My question here is which of 10 crystals of space group P-42_1m reaches a band gap of 1.401 eV, with a tolerance of 0.100 eV. I answered it by calculating candidates one after another with r2SCAN in the unnamed plane-wave code. Earlier calculations provide the formation energy of every candidate, and I collect them here.

| candidate | formation energy (eV/atom) |
|---|---|
| GeSnSe4 | -0.0630 |
| GeSnO4 | -1.8030 |
| HfTiO4 | -3.5183 |
| WMoO4 | -2.0898 |
| GeSnS4 | -0.1831 |
| ScAgS2 | -1.4105 |
| MgTaNbO6 | -3.0450 |
| BaSe3 | -1.2414 |
| Lu2Si3N4O3 | -2.2864 |
| HfSnO4 | -2.7864 |

To choose among the candidates, I rely on a trend seen in earlier results for crystals of space group P-42_1m: where the formation energy is higher, the band gap is mostly smaller. The search starts with HfSnO4. Its band gap is 3.353 eV. Since the value exceeds the target, the next candidate should have a higher formation energy. I chose BaSe3 (-1.2414 eV/atom) and obtained 1.331 eV. The search is over: this is the crystal that meets the target of 1.401 eV.